# Selecting from crystals that contain aluminium a crystal of given band gap

Among 11 crystals that contain aluminium, we look for one whose band gap comes to 0.701 eV within 0.070 eV, calculating the band gap with PBEsol+SOC in GPAW 26.7.0 for one candidate after another. The geometries on which these values rest were obtained earlier by relaxation with PBE.

The mean atomic mass is already known for every candidate and is listed in the table below.

```
candidate,structure,mean atomic mass (u)
ScAl6Cu6,Immm,45.2
ScAlN2,R-3m,25.0
AlRh,CsCl type,64.9
Al2SeS,Pmn2_1,41.2
AlGaIn2Sb4,P-4m2,101.7
AlB2AsP2,P3m1,30.9
AlInP2,P-4m2,50.9
AlB2SbP2,P3m1,38.7
AlGa2B3N6,P3m1,23.6
Al2Pt,antifluorite,83.0
YAl6Cu6,Immm,48.6
```

Earlier results for crystals that contain aluminium show that those with a higher mean atomic mass mostly have a smaller band gap. This guides the choice among the candidates. The search starts with AlB2AsP2, and the result is 0.429 eV. Being too low, this points towards a lower mean atomic mass. The candidate AlGa2B3N6, with a mean atomic mass of 23.6 u, gives 2.690 eV. A straight line through the last two results puts the target at a mean atomic mass of about 30.0 u. Of the candidates left, ScAlN2 comes nearest, with 25.0 u, and it gives 0.694 eV. This meets the target 0.701 eV within the tolerance, and the search among the crystals concludes after three runs.